This section searches 15 crystals of three elements for one with a density of 5.8 g/cm³ within 0.2 g/cm³. Each candidate's density is calculated in turn with PET-MAD-S 1.6, using UPET 0.3.1. For each candidate, the mean atomic mass is available in advance, as follows.

| candidate | structure | mean atomic mass (u) |
|---|---|---|
| Pd2IN | P4_2 | 88 |
| AgAuI2 | R3m | 140 |
| ZrTaC2 | C2/m | 74 |
| SiGe4Sn3 | Cm | 84 |
| HfSnH4 | R-3m | 50 |
| CuAsS2 | Pnma | 51 |
| Hf5C2N3 | R-3m | 96 |
| Cu2GeS3 | Cm | 49 |
| Al2BAs3 | I-4m2 | 48 |
| Al2InP3 | R3 | 44 |
| CaAu2Sn2 | C2/m | 134 |
| GeSnC2 | Cm | 54 |
| Mg2CdAg | Heusler | 67 |
| Li2AlAg | F-43m | 37 |
| CuSi2N3 | Cmc2_1 | 27 |

For crystals of three elements, previous results indicate that the density is mostly higher where the mean atomic mass is higher, and the search makes use of this. First to be calculated is CuAsS2, with a density of 4.2 g/cm³. Since the result is below the target, Mg2CdAg is chosen next for its higher mean atomic mass of 67 u. Its result is 5.9 g/cm³. That matches the target of 5.8 g/cm³ to within tolerance, so this crystal is the one sought, found after two runs.